We are looking for a crystal among 9 crystals of space group C2 whose minimum direct gap is 2.44 eV to within 0.10 eV. The minimum direct gap is calculated for one candidate after another, using LDA in GPAW. Before these calculations, the structures had been relaxed with another method, PBEsol. The table below gives the known mean atomic mass of each candidate.

| candidate | mean atomic mass (u) |
|---|---|
| Ti4GeSnO12 | 31.93 |
| Al2GaIn2P5 | 50.82 |
| GeSnO4 | 42.56 |
| Si4GeSnO12 | 27.54 |
| K2Hg3Ge2S8 | 72.11 |
| Lu2NbVO8 | 51.81 |
| HfTi2O6 | 41.14 |
| Zn2BeHgTe4 | 106.35 |
| BiSbS3 | 85.38 |

For crystals of space group C2, earlier results show that the mean atomic mass and the minimum direct gap mostly move in opposite directions, so that a higher mean atomic mass goes with a smaller minimum direct gap. We used this trend to pick the next candidate.

We begin the search with Si4GeSnO12 and obtain a minimum direct gap of 3.72 eV. The result is above the target. Following the rule of thumb, we turn to a higher mean atomic mass and try Al2GaIn2P5 (50.82 u), which gives 1.68 eV. A linear estimate from the last two results points to a mean atomic mass of roughly 42.15 u. Among the crystals not yet calculated, GeSnO4 is nearest at 42.56 u, and we obtain 2.39 eV. That matches the target of 2.44 eV, and so this crystal is the one sought. The search took three runs in total.